The question is at which biaxial strain in the (0001) plane the density of WTeS (R3m) reaches 8.779 g/cm³, within 0.009 g/cm³. I answered it with optB88-vdW calculations in VASP 6.6.1. Runs are only possible at -1.5, -1, -0.5 and 0 %, so I'll stick to those.

I started at 0 % and got 8.658 g/cm³.

So far the value is too low. We know that stretching a crystal usually lowers its density, so the next setting I tried was -1 %. It gave 8.777 g/cm³.

That meets the target within the tolerance, after two runs.